# SiC (zinc blende): finding the strain along [001] under uniaxial stress that gives a chosen maximum zone-centre phonon frequency without LO shift

We seek the strain along [001] under uniaxial stress at which the maximum zone-centre phonon frequency without LO shift of SiC (zinc blende) comes to 1152.18 cm⁻¹, within 0.60 cm⁻¹. Each run is a calculation with MEAM in LAMMPS. Calculations can be run only at the settings -1.5, -1, -0.5 and 0 %.

We begin at -0.5 %. The result is 1143.89 cm⁻¹.

The value falls short of the target. To learn the direction, we try -1 %, which gives 1148.14 cm⁻¹.

The last two runs define a straight line. It meets the target at roughly -1.48 %, so the next run is at -1.5 %. The value is 1152.37 cm⁻¹.

This lies within the tolerance. The search ends here.